Problem: determine the pressure that gives SrCaPI (Pmm2) a band gap of 0.806 eV ± 0.007 eV. Method: PBEsol, as run in VASP. The admissible settings are 0, 1.5, 3 and 4.5 GPa, and no values between them are computed.

We begin at 0 GPa, which yields 0.670 eV.

Since the first run sat at the end of the available range and fell short of the target, the remaining candidates all lie on one side. 3 GPa is taken next and yields 0.778 eV.

The value moved toward the target without reaching it, so we continue to 4.5 GPa. The result is 0.805 eV.

This meets the target of 0.806 eV within the tolerance. The search is complete.